The question considered here is which of 10 crystals of space group Pm that contain phosphorus has an estimated Vickers hardness of 4.43 GPa, within 0.08 GPa. The estimated Vickers hardness is calculated for one candidate at a time with PET-MAD-S 1.6 in UPET.

Earlier calculations provide the bulk modulus for every candidate. These values are given in the following table.

```
candidate,bulk modulus (GPa)
Al2Ga3In2BP8,81.2
AlGaIn2P4,72.1
Ga2In2SbAs2P,56.6
Al2Ga2SbAsP2,67.0
Al6As5P,69.6
GaIn3P4,67.7
Al4In2As5P,65.1
Al5InAs5P,67.1
In8Sb3P5,54.6
AlIn5As5P,58.9
```

Among crystals of space group Pm that contain phosphorus, a higher bulk modulus has generally gone together with a higher estimated Vickers hardness in earlier results, and the search makes use of this.

The first calculation concerns Al4In2As5P, and the result is 5.26 GPa. A lower bulk modulus is called for, as the last value was too high. For Ga2In2SbAs2P, with a bulk modulus of 56.6 GPa, the calculation gives 4.72 GPa. As the result exceeds the target, the next candidate should have a lower bulk modulus. In8Sb3P5, with 54.6 GPa, gives 3.82 GPa. The search is concluded with a negative result. According to the results so far and the rule applied, the bulk modulus of the sought crystal ought to lie in the interval from 54.6 GPa to 56.6 GPa. Every untried candidate lies outside it. The closest value recorded is 4.72 GPa, for Ga2In2SbAs2P.